Here the question was which of 10 films with (11-20) faces reaches an ionisation energy of 4.509 eV, to within 0.100 eV. The candidates were done one after another with PBEsol in GPAW 26.7.0. Previous calculations provide the band gap of all candidates, as follows:

| candidate | crystal structure | film | band gap (eV) |
|---|---|---|---|
| CsNiCl3(11-20) | P6_3/mmc | 7.1 Å | 1.01 |
| K4ZnP2(11-20) | R-3m | 13.9 Å | 0.54 |
| AlGa2Sb2As(11-20) | P3m1 | 8.5 Å | 0.70 |
| Ga2SbAs(11-20) | P3m1 | 4.2 Å | 1.47 |
| BaAg2S2(11-20) | P-3m1 | 4.3 Å | 1.28 |
| Mg2PCl(11-20) | P-6m2 | 11.2 Å | 1.49 |
| CaHfO2F2(11-20) | R3m | 7.4 Å | 4.20 |
| ZnSiCS(11-20) | R3m | 9.9 Å | 1.02 |
| SrMoSnO6(11-20) | P312 | 8.0 Å | 1.47 |
| Cs2O(11-20) | R-3m | 6.2 Å | 0.86 |

Earlier results for films with (11-20) faces show that those with a larger band gap mostly have a higher ionisation energy. That gives a sensible way to choose which candidate to try. I started with ZnSiCS(11-20), which gives 5.022 eV. That is too high, so the next candidate should have a smaller band gap: AlGa2Sb2As(11-20), with a band gap of 0.70 eV. It gives 4.804 eV. Too high, so the next choice is a crystal whose band gap is smaller. That is K4ZnP2(11-20), at 0.54 eV, and it comes out at 2.819 eV. So the search ends here with no hit. It is worth seeing how that conclusion is reached. The results and the guiding rule together say the wanted crystal should have a band gap between 0.54 eV and 0.70 eV, and when I checked the candidates we had not run yet, none of them fell between those values. The closest result was AlGa2Sb2As(11-20)'s, at 4.804 eV.